Calculations with HSE06@PBE in GPAW are used to determine the biaxial strain in the (0001) plane at which SnS2 (CdI2 type) reaches a minimum direct gap of 2.42 eV, allowing a deviation of 0.06 eV. Before these calculations were carried out, the crystal structures had been relaxed with a different method, PBE+D3(BJ). Calculations are available only at 0, +1, +2 and +3 %, so the answer can be given only in terms of these settings.

At +3 %, the initial run produces 1.73 eV. With the first run at one end of the range producing a value that was too low, only settings lying on one side were left to examine. Of these, +1 % came next, and the result was 2.30 eV. The last step went in the right direction but not far enough, so the next run is made further on, at 0 %, giving 2.60 eV. Since the target of 2.42 eV falls between the results at 0 % and +1 %, two adjacent settings, and neither is within the tolerance, the search concludes without a match. The nearer of the two is +1 %, which gave 2.30 eV, and a linear interpolation suggests that the target would be reached near +0.6 %.

The table below summarises these runs, each listed in its place in the sequence of the work.

| strain (%) | minimum direct gap (eV) |
|---|---|
| 3 | 1.73 |
| 1 | 2.30 |
| 0 | 2.60 |